# Finding the biaxial strain in the (110) plane that gives CsAu (CsCl type) a wanted strain normal to the plane

We want the strain normal to the plane of CsAu (CsCl type) to be -0.836 %, within 0.200 %, and vary the biaxial strain in the (110) plane to get there. The calculations use PBEsol in VASP. Possible runs are restricted to the settings -2.4, -1.2, +1.2 and +2.4 %.

We start at -2.4 % and obtain 1.511 %. Current value: too high. Because a crystal that is stretched in a plane usually gets thinner across it, the search moves toward -1.2 %. Result: 0.753 %. From the last two results, a straight line meets the target at roughly +1.3 %. The run at +1.2 %, the closest available, gives -0.755 %. This is within the tolerance, so the search stops here.